Which of 14 crystals of three elements reaches a mean nearest-neighbour distance of 1.884 Å, within 0.030 Å? We answer by computing candidates in turn with PBEsol in the unnamed plane-wave code. The table below lists the known mean atomic mass of each candidate.

| candidate | structure | mean atomic mass (u) |
|---|---|---|
| Cs2WCl6 | Fm-3m | 73.6 |
| Si6GeC | R3m | 31.6 |
| Fe3Ni5Pt8 | Amm2 | 126.4 |
| AlBP2 | P-4m2 | 24.9 |
| Co3Au3Sn2 | R-3m | 125.6 |
| ZnGe2H6 | I4/mmm | 24.1 |
| Co3Ag3Sn2 | R-3m | 92.2 |
| Pd8Si3Ge | Pm | 84.0 |
| NaTa2O5 | Cmmm | 58.1 |
| TaCrC2 | R-3m | 64.2 |
| AlGa4N5 | R3m | 37.6 |
| Pd2BC2 | I4/mmm | 49.5 |
| TaAgO3 | cubic perovskite | 67.4 |
| LaBC | I4mm | 53.9 |

The choice of candidates follows a trend in earlier results for crystals of three elements. There, a higher mean atomic mass mostly comes with a larger mean nearest-neighbour distance.

Our first candidate, Si6GeC, yields 2.189 Å.

The result is too high. We therefore pick a crystal with a lower mean atomic mass: ZnGe2H6, at 24.1 u. It gives 1.889 Å.

ZnGe2H6 meets the target with 1.889 Å. The search took two runs.